Problem: find a crystal among 10 crystals that contain silicon with a band gap of 2.76 eV, within 0.20 eV. Method: calculate the band gap with revPBE in SIESTA 5.4.2, candidate by candidate. These calculations use structures that had already been relaxed with PBEsol. Each candidate's mean atomic mass is already available, as the table shows.

```
candidate	mean atomic mass (u)
Si2GeN4 (P2_1/m)	26.40
Zr3Si3N8 (R3)	33.57
HfTaSi2 (R-3m)	103.90
Si3Ge3N8 (Pm)	29.59
Hf3SiO8 (Cmmm)	57.63
PdRuSi (Amm2)	78.52
LaRuSi3 (I4mm)	64.85
Sc2SiGeO7 (Cm)	27.51
W2SiGe3 (Cm)	102.28
Ni2Pt2Si3Ge (Pm)	83.05
```

For crystals that contain silicon, earlier results show that mean atomic mass and band gap mostly move in opposite directions: a higher mean atomic mass usually means a smaller band gap. The choice follows from this.

We begin with Sc2SiGeO7. Its band gap comes out as 4.49 eV. Too high. A higher mean atomic mass should help, so the next candidate is Hf3SiO8, with a mean atomic mass of 57.63 u. It gives 2.85 eV. The search is therefore complete after two runs, and this crystal is the answer.